The biaxial strain in the (001) plane that gives SiO2 (C2/c) a chosen mean nearest-neighbour distance

At which biaxial strain in the (001) plane does the mean nearest-neighbour distance of SiO2 (C2/c) reach 1.6191 Å? A deviation of 0.0006 Å is allowed. The runs use PBEsol in VASP. The settings at which a calculation may be performed are restricted to -4.5, -3, -1.5 and 0 %.

A first calculation at −3 % gives 1.6105 Å. So far the result was too low. It is known that stretching a crystal usually moves its atoms apart. That pointed to −1.5 % as the next setting. The run gave 1.6148 Å. A linear estimate from the last two runs points to about 0.0 %. The run at 0 % is the nearest possible. Its value is 1.6194 Å. The target is met within the tolerance. That ends the search after three runs.